Question: which biaxial strain in the (10-10) plane gives ZnCdTeSe (R3m) a maximum zone-centre phonon frequency without LO shift of 205.4 cm⁻¹, within 0.9 cm⁻¹? It is answered by runs with PBE in the unnamed plane-wave code. At settings other than -3.6, -2.4, -1.2 and 0 %, no runs are possible.

A first calculation at 0 % yields 193.1 cm⁻¹. Result of the first run: too low, at an extreme setting. That leaves the settings on one side only. Next: -1.2 %, which gives 199.2 cm⁻¹.

A straight line through the last two runs reaches the target at about -2.4 %. The nearest available setting is -2.4 %, which gives 204.8 cm⁻¹. The search therefore ends here, after three runs, with a result close enough to 205.4 cm⁻¹.

All runs described above are listed below in the order in which they were made.

<table>
<tr><th>strain (%)</th><th>max. phonon at Γ, no LO shift (cm⁻¹)</th></tr>
<tr><td>0</td><td>193.1</td></tr>
<tr><td>-1.2</td><td>199.2</td></tr>
<tr><td>-2.4</td><td>204.8</td></tr>
</table>